Search over biaxial strain in the (010) plane for a specified in-plane stress of TiNbV2O8 (C2/m)

This memo sets out a search for the biaxial strain in the (010) plane giving TiNbV2O8 (C2/m) an in-plane stress of 1.68 GPa within 0.40 GPa, using PBE calculations in the unnamed code. Runs are limited to -1, -0.5, +0.5 and +1 %, and no intermediate settings are available.

At +1 % the result is 3.40 GPa. With the current result too high, the search moves to -0.5 %, because more stretching needs more tensile stress. The new value is -1.80 GPa. On a linear estimate the target lies at roughly +0.50 %, so the next run was at +0.5 %. It gives 1.73 GPa. That lies within tolerance, and no further runs are needed.